The task: find the pressure at which Si (P6_3/mmc) has a volume per atom of 20.20 Å³, within 0.08 Å³. We use SCC-DFTB in DFTB+ for each run. Pick from 0, 2, 4 and 8 GPa. Those are the only settings we can run.

First run: at 0 GPa, we get 20.37 Å³.

The last value was too high. Since pressure lowers the volume per atom, the right move is toward 4 GPa. The result there is 19.61 Å³.

The target lies between the results at 0 GPa and 4 GPa. So the next run is at 2 GPa, between the two. It gives 19.97 Å³.

The settings 0 GPa and 2 GPa are neighbours, and the target of 20.20 Å³ lies between their results. Neither result is within the tolerance, though. The closest is 0 GPa, with 20.37 Å³. A straight line between the two results reaches the target at about 0.9 GPa.